Target for this search: a formation energy of -1.463 eV/atom, within 0.050 eV/atom, among 11 crystals that contain aluminium. The candidates are calculated one by one with PET-MAD-S 1.6 in UPET.

The table below lists the mean nearest-neighbour distance of the candidates, taken from previous calculations.

| candidate | structure | mean nearest-neighbour distance (Å) |
|---|---|---|
| Al2GaAsP2 | Imm2 | 2.3837 |
| YScAl4N6 | Pm | 1.9811 |
| TiAl2Cu | P-6m2 | 2.6348 |
| Al2GaIn2N5 | Cm | 1.9536 |
| Sc2AlInN4 | R-3m | 2.1915 |
| Al5InAs6 | Pmm2 | 2.4693 |
| Al3GaAs2N6 | P3m1 | 1.9069 |
| AlInBiP | R3m | 2.5964 |
| Al2CuPt | P2_1 | 2.5176 |
| Zr2AlC | P6_3/mmc | 2.4851 |
| Al3GaSb3As | R3m | 2.5690 |

Earlier results for crystals that contain aluminium show that those with a larger mean nearest-neighbour distance mostly have a higher formation energy. This trend guides the choice of candidates here.

1. First, Sc2AlInN4 was calculated, giving -1.397 eV/atom.
2. Too high. Following the rule of thumb, YScAl4N6 was chosen next for its smaller mean nearest-neighbour distance of 1.9811 Å, and it gave -1.467 eV/atom.

The result matches the target of -1.463 eV/atom, so this is the crystal that was looked for. The search took two runs.